Among 14 crystals that contain carbon, find one with an elastic constant C11 of 366.3 GPa (tolerance 20.0 GPa). Calculations: PBEsol in the unnamed code, one candidate per run. The formation energy of every candidate is already known from previous calculations:

```
candidate    structure  formation energy (eV/atom)
Ti4AlInC2        P-6m2                      -0.763
Mg3InC           Pm-3m                       0.133
Ti6AlInC2       P4/mmm                      -0.644
NbSiC2             R3m                       0.127
Hf4CN2          I4/mmm                      -1.391
Ge2Sn3C           P3m1                       0.489
SiC        zinc blende                      -0.273
Zr2Ta2CN          P3m1                      -0.896
Nb3VCN3           P3m1                      -1.040
TaMo2SiC4         P3m1                       0.230
Hf2TaC2N          P3m1                      -1.155
NbVCO             P3m1                      -1.200
Ta2NbVC2          P3m1                      -0.564
HfV3C4           Pm-3m                      -0.503
```

For crystals that contain carbon, previous calculations show formation energy and elastic constant C11 mostly moving in opposite directions: a higher formation energy, a lower elastic constant C11. The choice follows from that.

Starting with Mg3InC: 120.5 GPa. As the value fell short of the target, Zr2Ta2CN, whose formation energy is lower at -0.896 eV/atom, was calculated next and gave 377.6 GPa. This crystal fits, so the search stops.